Among 8 crystals of space group I-42m, we looked for one with a lattice parameter a of 5.8333 Å, allowing 0.0300 Å, and evaluated the candidates one by one with vdW-DF3-opt2 in Quantum ESPRESSO 7.5.

The table gives the known mean atomic mass of every candidate.

| candidate | mean atomic mass (u) |
|---|---|
| Cu2ZnSnS4 | 54.93 |
| BeAg2SnS4 | 58.96 |
| BeAg2PbS4 | 70.02 |
| Zn2GaAgS4 | 54.57 |
| CdAg2SnTe4 | 119.66 |
| GaCd2AgSe4 | 89.79 |
| BeAg2GeS4 | 53.20 |
| In2CdSiAs4 | 83.73 |

Among crystals of space group I-42m, a higher mean atomic mass has mostly gone with a larger lattice parameter a in earlier results, and this guides which candidate to try. For CdAg2SnTe4, the first candidate, the lattice parameter a is 6.4480 Å. This is too high, so we turned to a crystal with a lower mean atomic mass: GaCd2AgSe4, whose mean atomic mass is 89.79 u, gives 6.0456 Å. The last two results, taken on a straight line, call for a mean atomic mass near 74.03 u, and the best match remaining, BeAg2PbS4 with 70.02 u, gives 5.4456 Å. A straight line through the last two results puts the target at a mean atomic mass of about 82.79 u. Of the remaining candidates, In2CdSiAs4 (83.73 u) comes nearest, and it gives 6.0412 Å. Taken together, the results so far and the rule guiding the search place the wanted crystal at a mean atomic mass between 70.02 u and 83.73 u, but none of the remaining untried candidates falls in that range. The closest result was that of In2CdSiAs4, at 6.0412 Å, so the search ends here after four runs without a match.